To find the crystal among 16 crystals of space group I-4m2 whose elastic constant C11 is 338.5 GPa, within 10.0 GPa, the candidates were calculated one by one with SevenNet 0.13.0 at the SevenNet-0+D3(BJ) level.

The table below gives the mean nearest-neighbour distance for each candidate, taken from earlier calculations.

```
candidate   mean nearest-neighbour distance (Å)
ScTaSi2O8                                 1.706
ZrHfO4                                    2.076
Hf2SiSnO8                                 1.845
ScTaGe2O8                                 1.810
Lu2AsPO8                                  1.732
ZrHfS4                                    2.522
ZrHfSe4                                   2.647
ScTaSiGeO8                                1.756
HfSi2SnO8                                 1.717
Ga5In2N7                                  1.993
Sc2AsPO8                                  1.716
Al3As2P                                   2.409
CdHg4Te5                                  2.835
Be4CdSe5                                  2.267
In3As2P                                   2.596
CdHg4S5                                   2.559
```

Earlier results for crystals of space group I-4m2 show that those with a larger mean nearest-neighbour distance mostly have a lower elastic constant C11, and this trend was used to guide the choice of candidates.

The first calculation was done for ScTaGe2O8, and the result is 351.2 GPa.

This is too high, so the next candidate should have a larger mean nearest-neighbour distance: Hf2SiSnO8, with a mean nearest-neighbour distance of 1.845 Å, which gives 331.5 GPa.

This is close enough to the target of 338.5 GPa, so this crystal is the one that was sought, found after two runs.